Of 12 crystals of space group P6_3/mcm that contain antimony, which reaches a formation energy of -0.42 eV/atom (tolerance 0.03 eV/atom)? Each candidate is calculated in turn with PBE in VASP 6.6.1.

Candidates and their volume per atom from prior calculations:

| candidate | volume per atom (Å³) |
|---|---|
| Zr5FeSb3 | 20.9 |
| V5CoSb3 | 15.8 |
| Li8NiSb3 | 17.5 |
| Zr5Bi3Sb | 23.6 |
| Zr5CoSb3 | 20.8 |
| V5Sb3P | 16.3 |
| Sc5PtSb3 | 21.8 |
| Sc3Mn2Sb3 | 20.7 |
| Zr5NiSb3 | 20.8 |
| Ho2Hf3CrSb3 | 22.2 |
| Y5CoSb3 | 25.6 |
| La5Sb3 | 33.0 |

Among crystals of space group P6_3/mcm that contain antimony, those with a larger volume per atom have mostly had a lower formation energy in earlier results. The choice follows this trend.

1. First run on Y5CoSb3: -0.81 eV/atom.
2. Since the value is below the target, Sc3Mn2Sb3 follows, with its smaller volume per atom of 20.7 Å³. It gives -0.46 eV/atom.
3. Being below the target, this result points to a crystal with a smaller volume per atom. Li8NiSb3, whose volume per atom is 17.5 Å³, gives -0.44 eV/atom.

The target was -0.42 eV/atom, and this crystal meets it. Search stopped after three runs.